## Finding the strain along [1-100] under uniaxial stress that gives Bi2Te2Se (R-3m) the wanted uniaxial stress

The goal is a uniaxial stress of 0.49 GPa for Bi2Te2Se (R-3m), with a tolerance of 0.06 GPa, and the setting we vary is the strain along [1-100] under uniaxial stress. Each run is a MACE-MPA-0+D3(BJ) calculation in MACE 0.3.16. We can only run the calculation at a fixed set of settings, namely -1.5, -0.75, +0.75 and +1.5 %.

Starting at +0.75 %, the result is 0.32 GPa.

The value so far is too low. We know that more stretching needs more tensile stress, so the next setting should lie on the side that corrects this. That points to +1.5 %, which gives 0.63 GPa. The search stops with no setting found. The two neighbours +0.75 % and +1.5 % bracket the target, 0.49 GPa, but both results are outside the tolerance. We report +1.5 % as the closest, at 0.63 GPa, and note that a straight line between the two results reaches the target at about +1.16 %.